## Target Young's modulus: a search among crystals of four elements

Among 12 crystals of four elements, we look for one whose Young's modulus lies within 5 GPa of 84 GPa. The calculations use MACE at the MACE-MPA-0 level, one candidate at a time. Values of volume per atom from earlier calculations are available for all candidates:

```
candidate            volume per atom (Å³)
Ta2Nb3C2N3 (Amm2)                  11.238
Ca2TiPbO6 (P4/mmm)                 13.494
CaMgTi4O8 (Amm2)                   10.570
Ca6AuSiN2 (Fm-3m)                  22.536
MgTiBi2O6 (R-3)                    12.798
Al6Ga2As7P (Cm)                    23.109
YScBi2O6 (R3)                      15.217
SnPb4Te2Se3 (R3m)                  31.680
NbW2CN2 (Pm)                       11.165
CoPd2IrGe2 (P4/nmm)                15.070
Lu2ScAlO6 (P-6m2)                  12.313
KLaHf2Se6 (P4/mmm)                 28.017
```

The choice of candidate is guided by earlier results for crystals of four elements: in these, the volume per atom and Young's modulus mostly move in opposite directions, so a larger volume per atom points to a lower Young's modulus.

The calculation for NbW2CN2, the first candidate, yields a Young's modulus of 178 GPa. Since the value is too high, Ca6AuSiN2 is tried next because of its larger volume per atom of 22.536 Å³. Its result is 86 GPa. With this result inside the tolerance, the crystal sought has been found.